Which of 13 crystals of four elements has a transverse speed of sound of 1.774 km/s, within 0.090 km/s? We calculate the transverse speed of sound with PET-MAD-S 1.6 in UPET 0.3.1, one candidate at a time.

Earlier calculations give the volume per atom of each candidate:

| candidate | structure | volume per atom (Å³) |
|---|---|---|
| AlGaPN | Pm | 15.2 |
| Ga2In4Sb3As3 | Cm | 29.6 |
| ZnCd3Te2S2 | Cmm2 | 28.4 |
| BaMgI2F2 | Cm | 27.5 |
| AlGa3SbAs3 | Pmm2 | 24.2 |
| Mg6Te4SeS | C2/m | 23.9 |
| Ti2Ta2CN3 | Pmm2 | 10.2 |
| Sn6Te2SeS3 | C2/m | 27.8 |
| Zn2Cd4Te5Se | Pmm2 | 31.8 |
| Ba2SrPt3Sb3 | R32 | 29.0 |
| MgZn5Se3S3 | P3m1 | 21.7 |
| Ga6Sb3As2P | Pm | 25.3 |
| Sc6GaInN8 | Fmm2 | 13.2 |

Earlier results on crystals of four elements point to a trend: where the volume per atom is larger, the transverse speed of sound is mostly lower. This trend guides the choice.

Our first choice, AlGaPN, yields 4.091 km/s. Since the value lies above the target, we move to a larger volume per atom and take Zn2Cd4Te5Se, at 31.8 Å³. It yields 1.741 km/s. This crystal meets the requirement, and we end the search.